At what biaxial strain in the (001) plane does the birefringence of ZrTiO4 (I-4m2) come to -0.115, within 0.001? This is answered by calculations with r2SCAN, carried out in the unnamed plane-wave code. Calculations exist at -1, 0, +1 and +2 %. Settings in between were not run.

The search starts at 0 %, where the result is -0.129. The value is below the target, and a single run does not show the direction to take. A second run at -1 % gives -0.135. The last two runs define a straight line that meets the target at about +2.3 %. The nearest setting available is +2 %, where the calculation gives -0.115. Since this falls within the tolerance, the search is complete.